Among 16 point defects in crystals that contain osmium, the aim is to find a crystal with a substitution energy of 0.7 eV, within 0.1 eV. Each candidate is calculated in turn, using MACE-MPA-0 in MACE.

The following table gives the distance to the site's neighbours of the candidates, taken from calculations made earlier.

```
candidate	crystal structure	defect	mean distance to neighbours (Å)
OsB2	Pmmn	Pt-doped, cell of 24 atoms	2.239
YOs2	P6_3/mmc	Hf-doped, cell of 36 atoms	3.133
Ba2AlOsO6	Fm-3m	La-doped, cell of 30 atoms	2.742
ZrOsP	P-62m	S-doped, cell of 27 atoms	2.569
OsSe2	Pa-3	S-doped, cell of 24 atoms	2.452
LaOs4As12	Im-3	Mo-doped, cell of 34 atoms	2.517
HfOs2	P6_3/mmc	Ti-doped, cell of 36 atoms	3.065
ScOs2	P6_3/mmc	Hf-doped, cell of 36 atoms	3.092
LiAgOs2O6	R32	B-doped, cell of 40 atoms	2.094
LaOs4P12	Im-3	Te-doped, cell of 34 atoms	2.529
Ru3OsB8	Amm2	Fe-doped, cell of 36 atoms	2.148
ThOs2B2	Fddd	La-doped, cell of 30 atoms	3.032
SrCaOsH6	F-43m	Re-doped, cell of 36 atoms	1.781
Os	hcp	Pt-doped, cell of 36 atoms	2.744
OsSb2	Pnnm	Ta-doped, cell of 24 atoms	2.760
OsS2	Pa-3	N-doped, cell of 48 atoms	2.234
```

The choice is guided by earlier results for point defects in crystals that contain osmium, where the substitution energy is mostly lower when the distance to the site's neighbours is larger.

1. The first calculation, for Te-doped LaOs4P12, yields 1.5 eV.
2. With the last result too high, Ta-doped OsSb2 is chosen next for its larger distance to the site's neighbours of 2.760 Å. Its calculation gives 0.1 eV.
3. A straight line through the last two results puts the target at a distance to the site's neighbours of about 2.661 Å. Of the remaining candidates, La-doped Ba2AlOsO6 comes closest with 2.742 Å, and it gives -2.1 eV.
4. The result for La-doped Ba2AlOsO6 moved away from the target, against the rule of thumb, which shows that distance to the site's neighbours is not all that matters. The search continues. Since the result lies below the target, a crystal with a smaller distance to the site's neighbours is taken next: S-doped ZrOsP, at 2.569 Å, which gives 0.7 eV.

This crystal satisfies the target within the tolerance, which ends the search after four runs.